Searching point defects in crystals that contain tungsten for a given change in volume per atom

Which of 17 point defects in crystals that contain tungsten has a change in volume per atom of 1.3 %, to within 0.1 %? The change in volume per atom is calculated with PBE+D3(BJ) in GPAW, one candidate at a time. Earlier calculations give the distance to the site's neighbours of each candidate, as listed below.

| candidate | crystal structure | defect | mean distance to neighbours (Å) |
|---|---|---|---|
| W4SeS7 | Cm | 14.3% P | 2.43 |
| W4Te3Se5 | P3m1 | Bi-doped, cell of 36 atoms | 2.85 |
| WMo3Se5S3 | P3m1 | 6.67% As | 2.53 |
| HfWS4 | P-6m2 | 6.25% P | 2.57 |
| W2TeSe3 | Pmn2_1 | 8.33% I | 2.80 |
| WMoTeS3 | P-6m2 | Br-doped, cell of 36 atoms | 2.64 |
| W3MoTe5Se3 | Pm | As-doped, cell of 24 atoms | 2.60 |
| Nb2W2Se5S3 | P3m1 | 6.67% Cl | 2.51 |
| TaNbW2S8 | Pmm2 | 6.25% Bi | 2.99 |
| TaWSeS3 | P3m1 | V-doped, cell of 24 atoms | 2.45 |
| HfTaW2Se8 | P-6m2 | 4.17% P | 2.53 |
| WMoSe4 | P-3m1 | 25% Bi | 2.92 |
| VWTe2S2 | P3m1 | 25% Br | 2.70 |
| WSeS | P-6m2 | 25% Cl | 2.58 |
| W3MoTe8 | Pm | 6.25% Bi | 2.84 |
| WMo3TeSe7 | Cm | S-doped, cell of 24 atoms | 2.41 |
| ReWMo2S8 | Pmm2 | 12.5% P | 2.42 |

For point defects in crystals that contain tungsten, earlier results link a larger distance to the site's neighbours with a larger change in volume per atom in most cases. That trend steers the choice of candidate. The first candidate is Br-doped WMoTeS3, with a change in volume per atom of 0.9 %. Too low. The next candidate should have a larger distance to the site's neighbours, so W2TeSe3 with 8.33% I (2.80 Å) is tried. It gives 1.3 %. Having found the crystal that meets the target, the search stops after two runs.